The formation energy of crystals that contain gallium and the search for a wanted value

Which of 12 crystals that contain gallium has a formation energy of −1.8986 eV/atom, within 0.1000 eV/atom? To answer this, MACE-MPA-0 calculations are run in MACE on one candidate after another.

The following table collects the mean nearest-neighbour distance of every candidate, taken from earlier calculations.

| candidate | structure | mean nearest-neighbour distance (Å) |
|---|---|---|
| MgAl2Ga | I-4m2 | 2.93 |
| AlGa3O6 | Cm | 1.87 |
| Li2AlGaO4 | P-3m1 | 1.83 |
| Ga2Fe3Ag3 | Pmmm | 2.65 |
| GaInO3 | R3c | 2.00 |
| GaNiPtRe | F-43m | 2.65 |
| Al3Ga4InO12 | R3 | 1.92 |
| Li4ZnGaAg2 | R3m | 2.71 |
| Ga3InO6 | R3 | 1.97 |
| GaCuS2 | R3m | 2.33 |
| GaB5Sb2As4 | Cm | 2.14 |
| AlGa2InPN3 | Cm | 2.03 |

Among crystals that contain gallium, earlier results show that those with a larger mean nearest-neighbour distance mostly also have a higher formation energy. This trend guided the choice of candidates.

The search begins with Ga2Fe3Ag3, for which the calculation gives 0.1411 eV/atom.

The value exceeds the target, and the search therefore moves to a smaller mean nearest-neighbour distance. For Ga3InO6, with a mean nearest-neighbour distance of 1.97 Å, the result is −1.9018 eV/atom.

This value meets the target within the tolerance, so this crystal is the one being looked for.